At which share of Ga replaced by Ge does the maximum gap near the Fermi level of Ga2O3 (C2/m) come to 0.8 eV, to within 0.1 eV? Calculations with PBE in VASP are used to answer this. Calculations are available only at the following settings: 0, 8.33, 12.5 and 25 %.

The first run, at 12.5 %, gives 1.5 eV.

As the result exceeds the target and the direction of change is not yet known, a further run follows at 25 %, giving 0.9 eV. This lies within the tolerance around the target of 0.8 eV, and the search ends after two runs.